Using PBEsol in VASP 6.6.1, we searched for the share of Pb replaced by Cd at which the lattice parameter a of PbF2 (fluorite) equalled 5.3960 Å within 0.0200 Å. The available settings were 0, 25, 50, 75 and 100 %, and no calculations were made between or beyond them.

At 50 %, the first calculation gave 5.6373 Å.

As the first value was too high and its trend unknown, a second run was made at 100 %, which gave 5.3961 Å.

This fell within the tolerance, so the search was complete after two runs.